### Locating the pressure at which LuPb2AsO6 (P4/mmm) attains a required change in volume per atom

This section describes a search for the pressure at which the calculated change in volume per atom of LuPb2AsO6 (P4/mmm) equals -8.2 % within 0.4 %. All runs used PBEsol as implemented in VASP 6.6.1. Runs are available at 5, 10, 15 and 20 GPa and at no other settings.

The first run, at 20 GPa, gives -10.3 %. An undershoot at the very first run, which used the outermost setting, leaves a single direction open. Moving one step in that direction, to 15 GPa, gives -8.2 %. As this falls within the tolerance, the search stops, having taken two runs in total.